Search over the biaxial strain in the (111) plane for Cu2AgSn (Heusler), target volume per atom 17.3 Å³, tolerance 0.1 Å³. Method PBE, program GPAW. Settings that can be run are limited to 0, +1.5, +3 and +4.5 %.

At 0 % the first run gives 16.3 Å³.

Current value: too low. Since stretching a crystal usually gives it more volume, the next setting is +3 %. Result: 16.9 Å³.

Straight-line estimate: +5.0 %. Next run at the nearest available setting, +4.5 %. Result 17.3 Å³.

The target was 17.3 Å³, and this result is within tolerance. Done.